We determine, with PBEsol in VASP, the biaxial strain in the (001) plane at which Ga2O3 (Pbcn) attains a volume per atom of 9.39 Å³ to within 0.03 Å³. Calculations are available only at -2.4, -1.2, 0, +1.2 and +2.4 %.

The first run, at 0 %, gives 9.47 Å³.

Because stretching a crystal usually gives it more volume, a value that is too high points to -2.4 %. It gives 9.20 Å³.

Linear estimation puts the target at about -0.7 %. The nearest setting available is -1.2 %, giving 9.33 Å³.

The neighbouring settings -1.2 % and 0 % bracket the target of 9.39 Å³, but neither result is within tolerance. The closest is -1.2 %, with 9.33 Å³. Linear interpolation between the two reaches the target at about -0.7 %.